The question is which of 8 crystals that contain vanadium has a formation energy equal to -0.74 eV/atom to within 0.05 eV/atom. Candidates are calculated one after another with PBE, using Quantum ESPRESSO 7.5.

The mean atomic mass of each candidate is already known and is listed below.

```
candidate     structure  mean atomic mass (u)
TaV4               C2/m                    77
TaVO5              P2/m                    45
HfVMnOs           F-43m                   119
TaV2        cubic Laves                    94
TiV4CN4            P3m1                    32
Zr3VRu3Si2        P-62m                    76
VCrS2O2            Cmmm                    33
TaVC               P3m1                    81
```

In earlier results for crystals that contain vanadium, crystals with a higher mean atomic mass mostly also had a higher formation energy, and this is used to direct the search.

The first candidate is TaVC. Its formation energy is -0.54 eV/atom.

Above target. Selecting a lower mean atomic mass: TaV4, mean atomic mass 77 u, result 0.04 eV/atom.

Contrary to the guiding assumption, TaV4 gives a value further from the target. Mean atomic mass alone does not account for the result. Further candidates are calculated. To lower the result, TaVO5 is chosen, whose mean atomic mass is lower (45 u). Its value is -2.45 eV/atom.

The two most recent results, on a straight line, reach the target at a mean atomic mass of approximately 67 u. Calculated next: Zr3VRu3Si2 (76 u), with -0.72 eV/atom.

The result agrees with the target of -0.74 eV/atom within the tolerance. This crystal is therefore the one sought, found after four runs.